The target is a mean nearest-neighbour distance of 2.497 Å for SiGe2Sn (C2/m), within 0.001 Å, and the setting to find is the biaxial strain in the (001) plane. The runs used GFN1-xTB in tblite. The available settings for runs are -2, -1, 0, +1 and +2 %, and no others.

The first run, at 0 %, gives 2.484 Å.

The value so far is too low. Since stretching a crystal usually moves its atoms apart, the next run was +2 %, which gave 2.497 Å. This meets the target of 2.497 Å within the tolerance, and the search stops after two runs.